Using VASP with LDA, we vary the biaxial strain in the (0001) plane for TiSi2C3 (P3m1) until its density comes to 3.601 g/cm³, within 0.006 g/cm³. We can run the calculation at -2.25, -1.5, -0.75 and 0 %, but not at any other setting.

The search begins at 0 %, which gives 3.522 g/cm³. The current result is too low, and stretching a crystal usually lowers its density. The search accordingly continues with -1.5 % and obtains 3.602 g/cm³. With this, the target is met and the search is complete. Between the calculated points, 3.601 g/cm³ itself would fall at roughly -1.481 %.